A sequence of runs with PBE in GPAW is carried out to identify the strain along a shortest lattice vector under uniaxial stress at which the minimum direct gap of MoSeS (single layer) equals 1.47 eV within 0.01 eV. The settings considered here are restricted to 0, +1.2, +2.4 and +3.6 %.

The search is begun at 0 %, where 1.56 eV is found. The first calculation used the setting at one end of the range and gave a value above the target. The search was accordingly restricted to the remaining side, where +1.2 % yielded 1.51 eV. A straight line through the last two runs reaches the target at about +2.2 %. The nearest available setting, +2.4 %, gives 1.47 eV. The result is therefore sufficiently close to the target of 1.47 eV, and no further runs were needed.